### Determination of the pressure at which ZnCdF4 (Cmmm) attains a prescribed minimum direct gap

At which pressure does the minimum direct gap of ZnCdF4 (Cmmm) come to 6.192 eV, within 0.006 eV? Calculations with G0W0@PBE, carried out in ABINIT, are used to answer this. Before these calculations, the structures were relaxed with PBEsol. Only the settings 0, 3, 6, 9 and 12 GPa are available for the runs.

A first run is made at 0 GPa. It gives 6.109 eV. The first run, at the extreme setting, gave a value that was too low, which leaves only one direction open. The run at 3 GPa comes next and yields 6.146 eV. Drawing a straight line through the last two points puts the target near 6.7 GPa. The next run is therefore made at 6 GPa, the nearest available setting, and gives 6.175 eV. Taking the last two runs and assuming a straight line, the target is expected near 7.8 GPa. The nearest possible setting is 9 GPa, and it gives 6.207 eV. The target of 6.192 eV lies between the results for 6 GPa and 9 GPa, which are neighbouring settings, but neither result is within the tolerance. The closer of the two is 9 GPa, with 6.207 eV. A straight line between the two results reaches the target at about 7.6 GPa.